**Films with (010) faces that contain sulfur: locating a crystal with a chosen surface energy**

The goal is a surface energy of 0.37 J/m², within 0.02 J/m². We test 12 films with (010) faces that contain sulfur one by one, using PET-MAD-S 1.6 in UPET.

The mean nearest-neighbour distance of the candidates, from earlier calculations, is listed below.

| candidate | crystal structure | film | mean nearest-neighbour distance (Å) |
|---|---|---|---|
| Pb5Se2S3(010) | Immm | 12.2 Å | 2.757 |
| ZnCd2SeS2(010) | Imm2 | 12.1 Å | 2.404 |
| Mg5Se2S3(010) | Cm | 6.1 Å | 2.415 |
| Hg3SeS2(010) | Cm | 12.6 Å | 2.530 |
| Zn3Hg2SeS4(010) | Imm2 | 7.9 Å | 2.347 |
| Zn3Te2S(010) | Cm | 12.6 Å | 2.437 |
| Mg3Zn3Se5S(010) | Cm | 6.2 Å | 2.416 |
| Cd5Se2S3(010) | Cm | 8.5 Å | 2.511 |
| Ge2SnTe2S(010) | Cm | 4.2 Å | 2.589 |
| Pb4Te2SeS(010) | C2/m | 4.4 Å | 2.838 |
| Pt6Te5S(010) | Cm | 5.8 Å | 2.510 |
| Cd2HgSeS2(010) | Cm | 6.2 Å | 2.513 |

Among films with (010) faces that contain sulfur, those with a larger mean nearest-neighbour distance mostly have a lower surface energy, according to earlier results. The search uses this trend.

1. First, Cd5Se2S3(010): the surface energy is 0.40 J/m².
2. Too high, so a crystal with a larger mean nearest-neighbour distance is tried: Hg3SeS2(010), at 2.530 Å, which gives 0.20 J/m².
3. Below the target, the search moves to a smaller mean nearest-neighbour distance and takes Cd2HgSeS2(010) (2.513 Å). This gives 0.39 J/m².

The result is close enough to 0.37 J/m², so this is the crystal looked for.